### Setting the static permittivity of CaMg2As2 (P-3m1) by varying the pressure

At which pressure does the static permittivity of CaMg2As2 (P-3m1) reach 14.86, within 0.07? Runs with PBEsol in VASP 6.6.1 answer this. The choice is limited to 0, 1, 2, 3 and 4 GPa, since calculations are possible at these settings and at no others.

At 1 GPa, the first calculation gives 15.26. Since the result is too high and a single run says nothing about direction, 3 GPa is tried next. The result is 14.61. A straight line through the last two runs reaches the target at about 2.2 GPa. The nearest available setting, 2 GPa, gives 14.90. Since the result is within the tolerance, the search ends.